The question is which of 15 crystals of space group P3m1 has an effective electron mass of 0.336 mₑ, within 0.030 mₑ. The effective electron mass is calculated for one candidate at a time with PBE in Quantum ESPRESSO. From earlier calculations, band gap is available for every candidate and is given in the table below.

```
candidate      band gap (eV)
Zn8Te3Se4S              0.31
Cs3SbAsBr9              2.04
Y2Al3BN6                1.20
Mg3TeS2                 1.29
MgZn2CdTe4              0.99
CsRbHfF6                7.14
Cs3SbAsCl9              2.51
MgZnSe2                 1.55
GeSiC2                  1.70
ScAl2BN4                2.37
Cs2ZnCdBr3Cl3           3.28
YScInN3                 1.21
Cs3SbAsI9               1.56
Zn2TeSe                 0.43
B2PN                    0.46
```

Previous results on crystals of space group P3m1 were used as a guide. For these, a larger band gap has mostly been accompanied by a larger effective electron mass. The search begins with ScAl2BN4. Its effective electron mass comes out as 0.802 mₑ. Too high a value is obtained, so the search moves to a smaller band gap. Zn8Te3Se4S, at 0.31 eV, gives 0.088 mₑ. The linear estimate based on the last two points gives a band gap of about 1.03 eV. Among the candidates not yet calculated, MgZn2CdTe4 is closest at 0.99 eV. It gives 0.093 mₑ. To bring the result up, Cs3SbAsBr9 was tried, having a larger band gap of 2.04 eV. It gives 0.440 mₑ. A linear estimate from the last two results places the target near a band gap of 1.73 eV. The closest remaining candidate is GeSiC2, at 1.70 eV, which gives 0.329 mₑ. This crystal is thus the one that was sought, found after five runs.